At what strain along [0001] under uniaxial stress does BN (P6_3/mmc) have a band gap of 4.19 eV, within 0.01 eV? r2SCAN runs in Quantum ESPRESSO are used to find out. Structures come from an earlier relaxation with rev-vdW-DF2. At -1.5, -0.75, 0, +0.75 and +1.5 % a run is possible, and at no other setting.

Run one: 0 %, giving 4.15 eV. That is too low. One run cannot show which way to go, so a second one follows at -0.75 %. It gives 4.11 eV. Drawing a straight line through the last two results puts the target at about +0.75 %. The run at +0.75 %, the nearest setting, gives 4.19 eV. That is within the tolerance of the target, so the search ends.